Among 10 crystals of space group P-3m1 that contain sulfur, one with a volume per atom of 23.14 Å³ is sought. The tolerance is 0.20 Å³. Calculations run one by one with SIESTA 5.4.2 and optB88-vdW.

For each candidate, the mean atomic mass is known in advance:

| candidate | mean atomic mass (u) |
|---|---|
| HfSeS | 96.51 |
| HfSnS4 | 70.91 |
| ZrSnS4 | 56.36 |
| Sb2S3 | 67.94 |
| Sb4SeS | 99.68 |
| CdZnS2 | 60.48 |
| Sc2Ge2S5 | 43.94 |
| Ga2Ge2S5 | 49.45 |
| CrS2 | 38.71 |
| TiSnS4 | 49.14 |

This search draws on earlier results for crystals of space group P-3m1 that contain sulfur. In those, the volume per atom was mostly larger when the mean atomic mass was higher. The next candidate is chosen accordingly.

For Sc2Ge2S5, the first candidate, the volume per atom is 21.20 Å³. The result falls short. Next comes ZrSnS4, with a higher mean atomic mass of 56.36 u. The calculation gives 23.03 Å³. With this result the search is complete after two runs. This crystal is the answer.